## Reaching a set band gap in Cd2PI (P3m1) by varying the strain along [11-20] under uniaxial stress

Which strain along [11-20] under uniaxial stress puts the band gap of Cd2PI (P3m1) at 0.401 eV, within 0.007 eV? Calculations with r2SCAN in GPAW settle it. The structures were relaxed with PBEsol beforehand. Runs are only available at 0, +1, +2 and +3 %.

First run at 0 %, result 0.453 eV. The value from the first run, at the edge of the available settings, is too high. That leaves one direction only, and +1 % gives 0.403 eV. Close enough to 0.401 eV, so that ends the search after two runs.